Here the task is to find, among 14 crystals that contain fluorine, a crystal with a density of 4.44 g/cm³, within 0.10 g/cm³. The density is calculated in Quantum ESPRESSO 7.5 with PBEsol, candidate by candidate.

The search can draw on the mean atomic mass of each candidate, already known and given in the table below.

| candidate | structure | mean atomic mass (u) |
|---|---|---|
| BaLiTeF | P4/nmm | 72.7 |
| Rb2MnHgF6 | Fm-3m | 54.0 |
| CrNiF4 | Cmmm | 31.1 |
| SrCdF4 | P4/mmm | 46.0 |
| KZn2BO3F2 | R32 | 29.6 |
| CsF | rock salt | 76.0 |
| LiIn2CuF8 | C2/m | 37.7 |
| TiTl2F6 | P-3m1 | 63.4 |
| CaPbF4 | P4/mmm | 53.9 |
| Cs2MnF6 | Fm-3m | 48.3 |
| BiOF | R-3m | 81.3 |
| PdF2 | P4_2/mnm | 48.1 |
| LiMnF3 | P2_13 | 23.8 |
| BaCdF4 | P4/mmm | 54.3 |

The choice of candidates rests on earlier results for crystals that contain fluorine: in these, a higher mean atomic mass usually comes with a higher density.

The search starts with CsF, which gives 4.80 g/cm³.

The result is too high. The next candidate therefore has a lower mean atomic mass: BaLiTeF, at 72.7 u, which gives 5.03 g/cm³.

The result for BaLiTeF moved away from the target, against the rule of thumb, so the mean atomic mass is not all that counts. The search goes on. To bring the value down, a crystal with a lower mean atomic mass is needed. TiTl2F6, with 63.4 u, gives 6.61 g/cm³.

With TiTl2F6, the value moved away from the target instead of toward it. Evidently the mean atomic mass is not the only factor, and the search goes on. Since the value is too high, LiIn2CuF8 is chosen next for its lower mean atomic mass of 37.7 u. It yields 4.81 g/cm³.

By a linear estimate, a mean atomic mass of about 32.4 u should meet the target. Among the remaining crystals, CrNiF4 lies nearest with 31.1 u. Its result is 4.51 g/cm³.

The value matches 4.44 g/cm³ within the tolerance, so this is the crystal sought.